At which biaxial strain in the (001) plane does the volume per atom of AlGaIn2Sb4 (Cm) come to 34.2 Å³, within 0.1 Å³? We determine this with MACE-MPA-0 in MACE. Calculations are possible at 0, +1.5, +3 and +4.5 % and at no intermediate or further settings.

We start at 0 % and obtain 32.8 Å³. The current result is too low. It is known that stretching a crystal usually gives it more volume. The search accordingly steps to +3 %, where the value becomes 33.8 Å³. A straight line through the two latest results crosses the target near +4.2 %. We therefore calculate at +4.5 %, the nearest setting, and get 34.3 Å³. With this value inside the tolerance, no further run is needed.